Matching a target band gap within crystals that contain aluminium

Question: which of 16 crystals that contain aluminium reaches a band gap of 3.736 eV, within 0.100 eV? I compute candidates one by one using PBEsol in SIESTA 5.4.2. The crystal structures were relaxed beforehand with PBE. The mean atomic mass is already known for each candidate, as listed below.

```
candidate	mean atomic mass (u)
Zn4AlInO7 (P6_3/mmc)	39.6
YScAl2Ga4N8 (I-4m2)	36.2
YAlInN3 (Imm2)	45.5
Al7Pt (Cmmm)	48.0
AlGaGeO5 (Pc)	31.2
TiAlCoCu (P4mm)	49.3
AlGa5P6 (Cm)	46.8
AlGaSiO5 (Pc)	25.6
Ba2TaAlO6 (P4/mmm)	57.9
ScAlGa2N4 (Pm)	33.4
Zr3TiAl3Ga (Pm)	59.0
Al3Cu2 (P-3m1)	41.6
AlIn5As3P3 (Cm)	76.6
TaAl2Ru3 (P4/mmm)	89.7
AlIn5WO12 (P1)	51.4
Mn2ZnAl (P4/mmm)	50.6
```

Guide for the choice: in earlier results for crystals that contain aluminium, crystals with a higher mean atomic mass have mostly had a smaller band gap.

First, Al3Cu2: 0.000 eV. Too low. I pick AlGaSiO5, with a lower mean atomic mass of 25.6 u, and get 3.696 eV. This crystal fits the requirement. Search complete.